**The net spin moment per atom of Fe2O3 (R-3c) as a function of share of Fe replaced by Ga**

The goal is a net spin moment per atom of 1.20 μB for Fe2O3 (R-3c), with a tolerance of 0.04 μB. We vary the share of Fe replaced by Ga and calculate each case with r2SCAN+rVV10 in VASP. These results rest on structures relaxed with PBEsol, which is another method than the one used here. Not every setting can be computed. The runs are limited to 0, 25, 50 and 75 %.

The first run, at 75 %, gives 0.50 μB. The opening run, at one extreme of the settings, fell short of the target. Because of this, only settings on one side are left. We try 50 % next and obtain 1.00 μB.

The change helped, yet the target is still ahead. The next run, at 25 %, yields 1.22 μB. This is within the tolerance of the target, so the search ends after three runs.